Target: lattice parameter b equal to 3.06 Å within 0.01 Å, among 11 crystals of space group Pm that contain nitrogen. Method PET-OMAD-S+D3(BJ), code UPET 0.3.1, one candidate per run.

The table lists the candidates and their mean atomic mass, which is known in advance.

| candidate | mean atomic mass (u) |
|---|---|
| TiSiGeN4 | 29.23 |
| GeSn5N8 | 55.59 |
| Ge2SiN4 | 32.77 |
| Si2GeN4 | 26.40 |
| AlGa6InN8 | 42.01 |
| SiGe4SnN8 | 39.24 |
| Al2GaInN4 | 36.82 |
| Si2Ge3SnN8 | 36.06 |
| Al7InN8 | 25.98 |
| ScAl3Ga4N8 | 32.30 |
| AlGaIn4N6 | 53.34 |

For crystals of space group Pm that contain nitrogen, previous results show a trend: higher mean atomic mass, mostly larger lattice parameter b. The choice of candidates follows it.

1. I started with AlGaIn4N6. Result: 3.37 Å.
2. Above target, so the next candidate has a lower mean atomic mass: TiSiGeN4 at 29.23 u. It gives 3.05 Å.

This crystal meets the target within the tolerance. Total: two runs.